### Screening films with (010) faces for a target ionisation energy

Among 10 films with (010) faces, we seek one with an ionisation energy of 7.87 eV ± 0.10 eV, computing candidates in turn with HSE06 using VASP. The calculations use structures previously relaxed with PBEsol. Earlier calculations give the band gap of each candidate:

```
candidate        crystal structure                     film  band gap (eV)
AlIn2SbAs2(010)               Imm2                    8.7 Å           1.33
In3Sb2As(010)                 Imm2                   13.5 Å           1.01
TiSnO4(010)                   Cmmm                   13.3 Å           3.47
Al2BAs3(010)                     –  11 Å, As at the surface           1.21
HfTiO4(010)               P2_12_12                   10.1 Å           4.41
SiGeSn(010)                     Cm          8.3 Å, H-capped           1.90
SiSnSeO3(010)                    –   9 Å, Se at the surface           1.58
Mg2SnS3(010)                  Immm                    5.5 Å           2.76
ZrTiO4(010)                   P2/c                   11.0 Å           4.38
LaYSc2O6(010)                   Cm                    3.5 Å           4.24
```

Earlier results show that films with (010) faces with a larger band gap mostly have a higher ionisation energy. The selection follows this trend.

LaYSc2O6(010) is tried first, with an ionisation energy of 6.15 eV.

This is too low, so a crystal with a larger band gap follows: HfTiO4(010) (4.41 eV), giving 7.80 eV.

This crystal is the one sought, and the search ends.